### Crystals that contain gallium: picking a crystal by its mean nearest-neighbour distance

Find one of 12 crystals that contain gallium whose mean nearest-neighbour distance is 2.4178 Å, within 0.0300 Å. You compute the candidates one after another using PBEsol in VASP 6.6.1.

For each candidate you already know the mean atomic mass, as listed here.

| candidate | structure | mean atomic mass (u) |
|---|---|---|
| Ga2In3Pt3 | Pmm2 | 133.6 |
| Ga4BiSb3 | P-43m | 106.6 |
| AlGa2InSe6 | R3 | 75.5 |
| ScGa3In2N6 | P3m1 | 47.3 |
| ScCrGa2 | P4/mmm | 59.1 |
| HfGaAs2F | P-6m2 | 83.4 |
| Al6GaAs6P | Cm | 50.9 |
| Ga4PN3 | P3m1 | 44.0 |
| NdGa3 | Cu3Au type | 88.4 |
| AlGa3As3N | Pm | 59.4 |
| Ga4Ag2As2SeS3 | C2 | 68.3 |
| GaB3Sb2N2 | P3m1 | 46.7 |

Among crystals that contain gallium, those with a higher mean atomic mass mostly have a larger mean nearest-neighbour distance in earlier results, and this guides our choice.

You start with ScCrGa2, which gives 2.6770 Å. The value is too high. Next is GaB3Sb2N2, whose mean atomic mass of 46.7 u is lower, and the result is 1.9250 Å. A linear estimate from the last two results points to a mean atomic mass near 54.8 u. The closest remaining candidate is Al6GaAs6P (50.9 u), which yields 2.4335 Å. The value is close enough to 2.4178 Å, so this crystal is the answer.